BAs (zinc blende): which biaxial strain in the (001) plane gives a c-axis lattice thermal conductivity at 300 K of 1234.3 W/(m K), to within 1.0 W/(m K)? Calculations with PBEsol in VASP 6.6.1 should answer this. Only -3, -1.5, +1.5 and +3 % can be run, and nothing else is available.

Began at +3 % and got 993.8 W/(m K). A value below the target at the end of the range leaves only one direction open. The run with +1.5 % comes next and gives 1110.5 W/(m K). A straight line through the last two runs reaches the target at about −0.1 %. Nearest available setting is −1.5 %, which gives 1234.2 W/(m K). That meets the target of 1234.3 W/(m K) within tolerance. No further runs needed.

The table below gives every run, in the order carried out.

| strain (%) | c-axis lattice thermal conductivity at 300 K (W/(m K)) |
|---|---|
| 3 | 993.8 |
| 1.5 | 1110.5 |
| −1.5 | 1234.2 |